# Search over strain along [0001] under uniaxial stress for a target mean nearest-neighbour distance of Cd4Te2SeS (P3m1)

Calculations with PBEsol, performed in VASP 6.6.1, were used to establish at which strain along [0001] under uniaxial stress the mean nearest-neighbour distance of Cd4Te2SeS (P3m1) came to 2.6566 Å within a tolerance of 0.0007 Å. No settings other than -2, -1, 0, +1 and +2 % could be used for the runs.

The first run, at 0 %, gave 2.6599 Å.

The current value was too high, and because stretching a crystal usually moves its atoms apart, the search turned to the side this implied. At -2 % the result was 2.6534 Å.

From a linear estimate based on the last two runs, the target was expected at about -1.0 %. The next run, at -1 %, gave 2.6564 Å.

As this was within the tolerance, the search stopped at that point.